**Finding the right pressure for a chosen density in KZnF3 (cubic perovskite)**

We want the pressure at which KZnF3 (cubic perovskite) has a density of 4.29 g/cm³, to within 0.02 g/cm³, and we find it with r2SCAN calculations in VASP. The possible settings are 0, 3, 6 and 12 GPa. Runs at other values are not an option.

The search opens at 0 GPa, with a result of 4.04 g/cm³. Physics gives a clear hint here, since pressure raises the density. As the value so far is too low, the next step is 3 GPa, which yields 4.16 g/cm³.

The linear estimate from the last two runs is about 6.2 GPa. The nearest setting to that is 6 GPa, and the run there gives 4.28 g/cm³. This is close enough to the target of 4.29 g/cm³, and the search stops.